Our task is to find, among 10 crystals of space group R3m, a crystal with a minimum optical phonon frequency of 143.73 cm⁻¹, within 5.00 cm⁻¹. Each candidate is calculated in turn with PBE, using CP2K. The table below gives the volume per atom of every candidate, taken from earlier calculations.

\begin{tabular}{lr}
\hline
candidate & volume per atom (Å³) \\
\hline
BaTiO3 & 13.498 \\
Si3C & 14.848 \\
BiP & 26.341 \\
Si6SnPb & 24.263 \\
AlInAsP & 24.962 \\
SiSn2Pb & 34.315 \\
BaTiS3 & 23.002 \\
CsRbICl & 48.586 \\
AlGaCO & 12.452 \\
B2AsN & 9.938 \\
\hline
\end{tabular}

Our choice is guided by earlier results for crystals of space group R3m, in which a larger volume per atom mostly went along with a lower minimum optical phonon frequency.

The search opens with B2AsN, whose calculated minimum optical phonon frequency is 229.69 cm⁻¹.

As the last result is too high, we pick BiP, whose volume per atom of 26.341 Å³ is larger, and find 145.45 cm⁻¹.

This crystal thus meets the target of 143.73 cm⁻¹ within the tolerance, and the search is complete after two runs.